This search looks for the strain along [111] under uniaxial stress at which the density of Cs2TeI6 (Fm-3m) comes to 4.845 g/cm³, within 0.004 g/cm³. Each run uses PBEsol in VASP 6.6.1. Only the values -1, 0, +1 and +2 % can be sampled in the calculations.

We start at 0 %. The result is 4.903 g/cm³.

The value so far is too high. We know that stretching a crystal usually lowers its density. The next run therefore used +1 %. It gave 4.875 g/cm³.

From a straight line through the last two points, the target lies at about +2.1 %. The run at +2 % gives 4.846 g/cm³.

This meets the target of 4.845 g/cm³ within the tolerance. The search ends.